**Matching a given mean nearest-neighbour distance among crystals that contain aluminium**

Which of 9 crystals that contain aluminium has a mean nearest-neighbour distance of 2.40 Å, within 0.03 Å? To answer this, the mean nearest-neighbour distance is computed for each candidate in turn, with MACE-MPA-0 in MACE. The table below lists each candidate together with its mean atomic mass, which is already known.

\begin{tabular}{lr}
\hline
candidate & mean atomic mass (u) \\
\hline
Al2FeCo4W (R-3m) & 66.17 \\
AlGa3AsP3 (R3m) & 50.50 \\
AlNi2O4 (spinel) & 29.77 \\
La2Al4Cu3Ag3 (Amm2) & 75.00 \\
Al3InAs3P (Pm) & 56.44 \\
Sc3AlN4 (C2/m) & 27.23 \\
CaAl2SiPb (P3m1) & 65.87 \\
Al4AsPN2 (Pm) & 30.23 \\
Al5SbAsP3 (P1) & 42.45 \\
\hline
\end{tabular}

Among crystals that contain aluminium, earlier calculations indicate that those with a higher mean atomic mass generally also have a larger mean nearest-neighbour distance, and the selection was made on this basis.

Starting with Al4AsPN2, the calculated value is 2.04 Å. This result is too low, so a crystal with a higher mean atomic mass is taken next: AlGa3AsP3, with 50.50 u. It gives 2.39 Å. As the result lies within the tolerance, the search ended with this crystal.